**Matching a wanted shear modulus within crystals of space group R3m that contain carbon**

The task: find, among 9 crystals of space group R3m that contain carbon, a crystal whose shear modulus is 177 GPa within 3 GPa. We run PET-OMat-S in UPET, one candidate at a time.

Earlier calculations give the volume per atom of each candidate. The table below lists them.

```
candidate,volume per atom (Å³)
SiSnC2,13.4
VGaC2,12.3
HfMoSiC,14.3
ZnSiCS,14.2
HfCrSiC,13.3
V2GaC,12.0
Ti2Si3C5,11.6
Si6GeC7,10.7
HfWSiC,14.3
```

The choice follows a trend seen for crystals of space group R3m that contain carbon. Earlier results show that a larger volume per atom mostly comes with a lower shear modulus.

First up is VGaC2, which gives 49 GPa.

The result falls short, so we pick Ti2Si3C5, whose volume per atom is smaller at 11.6 Å³. We get 86 GPa.

Too low, which points to a smaller volume per atom. Si6GeC7, at 10.7 Å³, gives 177 GPa.

This is the crystal we were after, found after three runs.